### Finding the pressure at which BaSnO3 (cubic perovskite) reaches a target transverse speed of sound

The question is at which pressure the transverse speed of sound of BaSnO3 (cubic perovskite) reaches 3.649 km/s, within 0.020 km/s. This can be answered with calculations using PBE in VASP 6.6.1. Only the following settings can be run: 0, 5, 10 and 20 GPa.

The first run, at 0 GPa, gives 3.609 km/s.

The first run used a setting at one end of the range, and its value came out too low. That leaves only the settings on one side, so the next run uses 5 GPa. It gives 3.712 km/s.

The neighbouring settings 0 GPa and 5 GPa give results on either side of 3.649 km/s, but both miss the tolerance, and there is nothing in between to try. The better of the two is 0 GPa, with 3.609 km/s. Linear interpolation between them suggests the target would be reached at about 1.9 GPa.